# Finding the biaxial strain in the (001) plane at which Al4Co2RhRu (I4/mmm) reaches a target density

Using the unnamed code with PBEsol, we search for the biaxial strain in the (001) plane that gives Al4Co2RhRu (I4/mmm) a density of 7.216 g/cm³, accepting any result within 0.010 g/cm³ of this value. Only the settings -1.5, -0.75, 0, +0.75 and +1.5 % are admissible in the runs, which means that the search proceeds over these values alone.

We begin at 0 %, where the calculation yields 7.290 g/cm³. As the current result is too high and stretching a crystal usually lowers its density, the search continues on the side this indicates, with +1.5 %. That run gives 7.145 g/cm³.

A linear estimate based on the two latest runs puts the target near +0.77 %. Running at +0.75 %, the nearest available setting, we obtain 7.218 g/cm³. The target of 7.216 g/cm³ is thus met within the tolerance, which concludes the search.